Calculations with PBE in the unnamed code are used to identify the pressure that brings the volume per atom of Ti2MnOs (Heusler) to 14.010 Å³, within 0.020 Å³. Calculations can be performed only at the following settings: 0, 1.5, 3, 4.5 and 6 GPa.

The starting point is 0 GPa, which gives 14.124 Å³. The result so far is too high. The relation that pressure lowers the volume per atom determines the side on which the search continues, and the calculation at 3 GPa yields 13.926 Å³. A straight line fitted to the last two values meets the target at approximately 1.7 GPa. The run at 1.5 GPa, the setting closest to this estimate, returns 14.023 Å³. With this result the target of 14.010 Å³ is met within the tolerance, and the search is complete.